# A crystal with a set band gap among crystals of space group Cc

Looking among 10 crystals of space group Cc for a band gap of 5.925 eV within 0.200 eV. Band gap is calculated for one candidate at a time, with PBE0@PBE in GPAW. All structures had been relaxed with PBE before these calculations. Known mean atomic mass of the candidates:

```
candidate  mean atomic mass (u)
B3SbAs2                   50.67
In2Se3                    93.31
InAgTeS                   95.59
Na3WN3                    42.12
GeO2                      34.88
SiGeN2O                   28.95
Al3SbP2                   44.11
SnO2                      50.24
Si2GeN4                   26.40
SiO2                      20.03
```

Among crystals of space group Cc, a higher mean atomic mass has mostly gone with a smaller band gap in earlier results. The choice follows this.

Beginning with SiO2, the result is 8.146 eV. This is too high, so a crystal with a higher mean atomic mass is taken next: Al3SbP2, whose mean atomic mass is 44.11 u. It gives 2.490 eV. By a straight line through the last two points, the target lies near 29.49 u in mean atomic mass. SiGeN2O (28.95 u) is nearest and gives 5.956 eV. This crystal lies within tolerance of the target, and the search is complete.